Setting the pressure to reach a chosen mean nearest-neighbour distance in Sr2HfSnO6 (Fm-3m)

The aim is to find the pressure that gives Sr2HfSnO6 (Fm-3m) a mean nearest-neighbour distance of 2.227 Å, to within 0.002 Å. We run calculations with PBE in VASP 6.6.1 to find it. Only the following settings are possible for the runs: 0, 2, 4 and 6 GPa.

We begin with a run at 0 GPa. It gives 2.232 Å. The result was too high, so the setting had to change. From physics, pressure usually brings the atoms closer together. This points to 4 GPa, which gave 2.214 Å.

The last two runs give a linear estimate of about 1.1 GPa. The nearest available setting is 2 GPa. It gives 2.223 Å. The search ends without a match. The target is 2.227 Å. The results for 0 GPa and 2 GPa lie on either side of it, but neither is close enough. The best is 2 GPa, which gave 2.223 Å. Linear interpolation puts the target at about 1.1 GPa.